The target is an elastic constant C13 of 81.84 GPa, within 3.00 GPa. The candidates are 12 crystals that contain silicon. Each run uses PET-OMat-S in UPET on one candidate. Previous calculations provide the formation energy of all candidates. The table below lists them.

```
candidate    structure  formation energy (eV/atom)
ZrSi5SnC5           P3                        0.31
Co2RuMo3Si3       P3m1                       -0.07
Ni3PdSiGe         P3m1                       -0.40
RuMo3Si4         P-6m2                       -0.37
ZrPtRuSi2        I-4m2                       -0.86
SiGeSn2          P-4m2                        0.09
PdIrSi           P-62m                       -0.56
NiPtRuSi6         P3m1                       -0.38
FeCoSi           P-3m1                       -0.42
TaAlSiC            R3m                       -0.17
WSi4C5             R3m                       -0.03
CoPdSi           P-62m                       -0.51
```

Within crystals that contain silicon, the elastic constant C13 is mostly lower where the formation energy is higher. This rule from earlier results directs the search. A first calculation for Ni3PdSiGe yields an elastic constant C13 of 114.37 GPa. The value is above the target. The next candidate should have a higher formation energy. Co2RuMo3Si3 has -0.07 eV/atom, and it gives 145.11 GPa. The result for Co2RuMo3Si3 moved away from the target, against the rule of thumb. So the formation energy is not all that counts. The search goes on. To bring the result down, we look for a crystal with a higher formation energy. ZrSi5SnC5, at 0.31 eV/atom, gives 81.72 GPa. The tolerance is met. The search ends after three runs.